# Searching among crystals that contain molybdenum for a given density of states near the Fermi level

Calculations with LAK, carried out in VASP 6.6.1 for one candidate after another, are used to find which of 12 crystals that contain molybdenum has a density of states near the Fermi level of 0.400 states/eV per atom within 0.020 states/eV per atom. The crystal structures had been relaxed beforehand with r2SCAN.

For every candidate the mean atomic mass is known in advance. The values are given below.

```
candidate,mean atomic mass (u)
TaMo (R-3m),138.45
Ti2MoN3 (Immm),38.95
NbCo6Mo (P-6m2),67.81
HfTi2MoSi4 (Pmmm),60.31
LiMoSe2 (R-3m),65.21
AlMo (Cmme),61.47
Hf2MoN3 (P-3m1),82.49
HfTi2MoC4 (P2/m),52.28
WMoN2 (Pmm2),76.95
MoB (Cmcm),53.38
TiTa3Mo4 (Cmm2),121.81
ZrTiMo2Si4 (Pmm2),55.42
```

Previous results for crystals that contain molybdenum indicate that a higher mean atomic mass mostly comes with a higher density of states near the Fermi level. Candidates are chosen with this in mind.

The search starts with HfTi2MoC4. Its density of states near the Fermi level is 0.356 states/eV per atom. With the last value too low, AlMo is taken next, as its mean atomic mass (61.47 u) is higher. The calculation yields 0.607 states/eV per atom. The linear estimate from the last two results is a mean atomic mass of about 53.89 u. Closest to this among those left is MoB at 53.38 u, giving 0.413 states/eV per atom. Since this falls within the tolerance, the search is complete and this crystal is the answer.